Target: lattice parameter b of In4Te2SeS (Cm) equal to 4.07 Å ± 0.01 Å, varying the share of In replaced by Ga. Method: r2SCAN+D3(BJ), run in VASP. Runs can be performed at 0, 25, 50, 75 and 100 %, and at no other setting.

The first run, at 75 %, gives 3.94 Å. Too low. With one point the direction is undetermined, so the next run is at 100 %: 3.88 Å. A straight line through the two most recent runs puts the target at roughly 21 %. The next run uses 25 %, the closest possible setting, and yields 4.07 Å. With this result the target of 4.07 Å is reached within the tolerance, and the search stops.

The table gives every run in order of execution.

```
share replaced (%)  b (Å)
75                   3.94
100                  3.88
25                   4.07
```